# Identification of a crystal with a given maximum zone-centre phonon frequency without LO shift among crystals of space group P3m1 that contain phosphorus

The question addressed was which of 9 crystals of space group P3m1 that contain phosphorus attains a maximum zone-centre phonon frequency without LO shift of 417 cm⁻¹, within 10 cm⁻¹. The maximum zone-centre phonon frequency without LO shift was calculated successively for single candidates, using PET-OMAD-S with UPET 0.3.1.

The table below gives the bulk modulus of each candidate, as obtained in earlier calculations.

| candidate | bulk modulus (GPa) |
|---|---|
| Al3P2N | 99.19 |
| Ga6SbAs2P3 | 65.81 |
| In3SbP2 | 53.62 |
| GaInAsP3 | 62.01 |
| Ca2Mg4Bi3P | 38.76 |
| Ga5BP2N4 | 146.20 |
| Ga2InBiP2 | 56.96 |
| In3AsPN | 71.52 |
| Ga3P2N | 96.14 |

Earlier results for crystals of space group P3m1 that contain phosphorus show that those with a higher bulk modulus mostly have a higher maximum zone-centre phonon frequency without LO shift. This is used to guide the choice of candidates.

1. The first candidate was Ga3P2N, for which a maximum zone-centre phonon frequency without LO shift of 557 cm⁻¹ was obtained.
2. Since the last result was too high, a candidate with a lower bulk modulus was taken. For In3AsPN (71.52 GPa), 482 cm⁻¹ was obtained.
3. A linear estimate from the last two results indicated a bulk modulus of about 50.18 GPa. The nearest remaining candidate, In3SbP2 (53.62 GPa), yielded 310 cm⁻¹.
4. Drawing a straight line through the previous two results pointed to a bulk modulus of about 64.76 GPa. Among those left, Ga6SbAs2P3 (65.81 GPa) was closest. Its result was 356 cm⁻¹.

The search was stopped after four runs. As follows from the results collected and the rule applied, the wanted crystal should have a bulk modulus between 65.81 GPa and 71.52 GPa. No candidate in this interval remains to be tried. Of the values obtained, 356 cm⁻¹ for Ga6SbAs2P3 came closest to 417 cm⁻¹.